# Which of the films with (001) faces has the wanted net spin moment per atom

Which of 15 films with (001) faces has a net spin moment per atom of 0.82 μB, to within 0.07 μB? The net spin moment per atom is calculated with PBEsol in the unnamed code, one candidate at a time. The table lists the density of states near the Fermi level for each candidate, taken from earlier calculations.

\begin{tabular}{lrrr}
\hline
candidate & crystal structure & film & DOS within 0.2 eV of the Fermi level (states/eV per atom) \\
\hline
MnFeNi2(001) & – & 9 Å, Mn at the surface & 1.1 \\
VInO3(001) & Pnma & 7.8 Å & 0.4 \\
Fe2MoB4(001) & Immm & 12.5 Å & 0.5 \\
FeCo2(001) & Cmcm & 10.2 Å & 1.1 \\
AlCo(001) & – & 12 Å, Al at the surface & 0.9 \\
FeNi2Ru(001) & – & 9 Å, Ru at the surface & 1.3 \\
FeNi(001) & Pmma & 17.2 Å & 0.8 \\
Fe2As(001) & P4/nmm & 17.3 Å & 0.9 \\
FeOsMoB4(001) & – & 12 Å, Os at the surface & 0.5 \\
TiCr2S4(001) & C2/m & 15.8 Å & 0.6 \\
LaMnSi2(001) & Cmcm & 4.0 Å & 0.7 \\
Co6Ru(001) & C2/m & 5.5 Å & 1.6 \\
CrCoSi2(001) & P2\_1 & 13.6 Å & 0.7 \\
HfVSe4(001) & P2\_1/c & 11.9 Å & 0.4 \\
CrB(001) & Cmcm & 11.6 Å & 0.7 \\
\hline
\end{tabular}

Earlier results for films with (001) faces show that those with a higher density of states near the Fermi level mostly have a larger net spin moment per atom. This guides the choice here, though the rule is drawn from films with (001) faces only.

For Fe2As(001), the first candidate, the net spin moment per atom is 1.08 μB. That is too high, so next comes a crystal with a lower density of states near the Fermi level: FeNi(001), at 0.8 states/eV per atom. It gives 1.60 μB. FeNi(001) does not follow the guide: its result is further off. Density of states near the Fermi level alone does not decide the matter, and the search continues. Since the value is too high, HfVSe4(001) is chosen for its lower density of states near the Fermi level of 0.4 states/eV per atom. Its result is 0.17 μB. A straight line through the last two results puts the target at a density of states near the Fermi level of about 0.6 states/eV per atom. Of those left, TiCr2S4(001) comes nearest (0.6 states/eV per atom) and gives 0.54 μB. Too low. The next candidate should have a higher density of states near the Fermi level, so LaMnSi2(001) (0.7 states/eV per atom) is tried. It gives 0.85 μB. Having found the crystal that meets the target, the search stops after five runs.